This section identifies which of 13 crystals of space group P-3m1 reaches a maximum zone-centre phonon frequency without LO shift of 421.79 cm⁻¹ to within 20.00 cm⁻¹. Each candidate is calculated in turn with PET-OMat-S in UPET. For each candidate, the bulk modulus from earlier calculations is given below.

```
candidate   bulk modulus (GPa)
Fe2Co3Ge                167.92
InCu2Ag                  83.16
Nb2BiAsS4                91.28
Zr3CN2                  225.38
HfTi2CN2                246.94
AuPtSn2                  90.51
Hf2V                    110.26
BaSrIn4Sb4               33.52
InBi2N3                 136.94
NbAlWC                  181.52
NaLi2LaBi2               32.67
KEuPt2As2                50.47
Cd2SnTe2Se               46.20
```

Earlier results for crystals of space group P-3m1 link a higher bulk modulus to a higher maximum zone-centre phonon frequency without LO shift in most cases, and the candidates are chosen accordingly.

The calculation begins with AuPtSn2 and yields 171.40 cm⁻¹. To raise the result, we select NbAlWC, with a higher bulk modulus of 181.52 GPa. Its value is 637.82 cm⁻¹. Drawing a straight line through the last two points gives a bulk modulus of about 139.37 GPa for the target. InBi2N3, with 136.94 GPa, is the nearest of those left and gives 423.01 cm⁻¹. It is the crystal that was looked for, and the search ends here.